**Matching a wanted longitudinal speed of sound within crystals that contain tungsten**

We seek a crystal among 10 crystals that contain tungsten with a longitudinal speed of sound of 6.295 km/s, within 0.090 km/s. The longitudinal speed of sound is computed for one candidate at a time. The calculations use r2SCAN in GPAW.

Below, each candidate appears with its known mean atomic mass.

\begin{tabular}{lrr}
\hline
candidate & structure & mean atomic mass (u) \\
\hline
NbAl6W & Cmmm & 54.83 \\
AlW & Cmmm & 105.41 \\
WS3 & ReO3 type & 70.00 \\
TaW & Cmmm & 182.39 \\
WSi2 & I4/mmm & 80.00 \\
Cu7W & Fm-3m & 78.58 \\
WB2 & P6/mmm & 68.49 \\
WSe3 & ReO3 type & 105.19 \\
WGe & WC type & 128.24 \\
Rh7W & Fm-3m & 113.03 \\
\hline
\end{tabular}

Earlier results for crystals that contain tungsten show a pattern. Those with a higher mean atomic mass mostly have a lower longitudinal speed of sound. This guides the choice.

1. The first calculation is for WB2. It yields 6.445 km/s.
2. Too high. The next candidate needs a higher mean atomic mass. We take Cu7W, at 78.58 u. The result is 4.867 km/s.
3. The last two results define a straight line. It reaches the target at a mean atomic mass of roughly 69.45 u. The nearest candidate left is WS3, at 70.00 u, which gives 5.988 km/s.

Conclusion: the search finds no crystal. The target is 6.295 km/s. By the results and the search rule, this requires a mean atomic mass between 68.49 u and 70.00 u. No untried candidate has a mean atomic mass in that range. WB2 came closest, with 6.445 km/s.